For Mg3CO (Cmme), the pressure is sought at which the mean nearest-neighbour distance comes to 2.131 Å, within 0.006 Å. Each run is a calculation with PBE in VASP 6.6.1. The set of settings at which calculations were possible is limited to 0, 4, 8 and 16 GPa.

At 0 GPa, the initial run yields 2.188 Å.

Given that the present result is too high, and given that pressure usually brings the atoms closer together, the appropriate next setting is 4 GPa. It gives 2.168 Å.

The last two results, joined by a straight line, indicate a setting of about 11.4 GPa. The next run uses the closest available value, 8 GPa, and gives 2.150 Å.

A straight line through the preceding two runs meets the target at approximately 12.2 GPa. Since 16 GPa is the nearest setting available, the calculation is made there, giving 2.119 Å.

No available setting meets the target. The target of 2.131 Å lies between the results for the neighbouring settings 8 GPa and 16 GPa, yet neither result falls within the tolerance. The closer of the two is 16 GPa, with 2.119 Å. Linear interpolation between them reaches the target at approximately 12.9 GPa.